Finding the biaxial strain in the (001) plane that gives Ag (C2/m) a chosen volume per atom

At which biaxial strain in the (001) plane does the volume per atom of Ag (C2/m) reach 17.48 Å³, within 0.02 Å³? This section answers the question with PBE calculations in Quantum ESPRESSO 7.5. You may choose only among -2.4, -1.2, 0, +1.2 and +2.4 %, since no other settings can be run.

We start at 0 %. This gives 17.77 Å³. We know that stretching a crystal usually gives it more volume. With the current value too high, this points to -1.2 % as the next setting, which gives 17.63 Å³.

A linear estimate from the last two runs puts the target near -2.5 %. The nearest setting we can use is -2.4 %. It gives 17.49 Å³. That is close enough to 17.48 Å³, and no further runs are needed.